Setting the band gap of ZrHfO4 (P2_1) by adjusting the biaxial strain in the (010) plane

We look for the biaxial strain in the (010) plane that brings the band gap of ZrHfO4 (P2_1) to 3.77 eV, allowing a deviation of 0.01 eV. Each run uses optB88-vdW in SIESTA. The structures used here come from an earlier relaxation with PBEsol. Only the settings 0, +1.2, +2.4 and +3.6 % are available for the runs, so the answer has to be one of these.

At 0 %, the first calculation gives 3.69 eV.

Next comes +2.4 %, which gives 3.77 eV. It is chosen because the first run, made at the extreme setting, gave a value that was too low, so only settings on the opposite side are left to try.

This meets the target of 3.77 eV within the tolerance, and the search ends.